Calculations with r2SCAN in VASP are used to find the share of In replaced by Al at which In (I4/mmm) has a density of 3.60 g/cm³, within 0.30 g/cm³. Calculations can be performed at 0, 25, 50, 75 and 100 % only.

At 75 %, the first run yields 4.41 g/cm³.

The result lies above the target. To find the direction, a second run at 25 % is needed, and it gives 6.42 g/cm³.

Drawing a straight line through the last two results puts the target near 95 %. The next run uses 100 % and gives 2.82 g/cm³.

Between 75 % and 100 % the result passes the target of 3.60 g/cm³, but both values stay outside the tolerance and no further setting is available. The best result is 2.82 g/cm³, at 100 %. A straight line through the two results reaches the target at about 88 %.

All runs from the steps above are collected in the following table in chronological order.

| share replaced (%) | density (g/cm³) |
|---|---|
| 75 | 4.41 |
| 25 | 6.42 |
| 100 | 2.82 |